We look among 14 crystals with the Heusler structure for one whose Fermi velocity is 7.7 ×10⁵ m/s, to within 0.4 ×10⁵ m/s. Each candidate is calculated separately with r2SCAN+rVV10 in VASP 6.6.1. The crystal structures were relaxed beforehand with r2SCAN, a different method from the one used here.

For each candidate we already have the mean atomic mass:

\begin{tabular}{lr}
\hline
candidate & mean atomic mass (u) \\
\hline
Ni2AuSi & 85.61 \\
LiPd2Sn & 84.62 \\
TiPd2Sn & 94.85 \\
LiNi2Si & 38.10 \\
MgAlAg2 & 66.76 \\
Li2CdGe & 49.73 \\
MgAg2Au & 109.25 \\
TiNi2Sn & 70.99 \\
AlCu2Pt & 87.29 \\
MgCdAg2 & 88.11 \\
InCuAu2 & 143.08 \\
LiPd2Ge & 73.10 \\
TiAlNi2 & 48.06 \\
LiRh2As & 71.92 \\
\hline
\end{tabular}

Among crystals with the Heusler structure, a higher mean atomic mass has mostly gone with a higher Fermi velocity in earlier results, so the search uses that.

We start with MgAg2Au, which gives 13.0 ×10⁵ m/s. Since that is too high, we pick a crystal with a lower mean atomic mass, namely LiPd2Ge at 73.10 u. It gives 7.6 ×10⁵ m/s. That settles it. This crystal is the one looked for.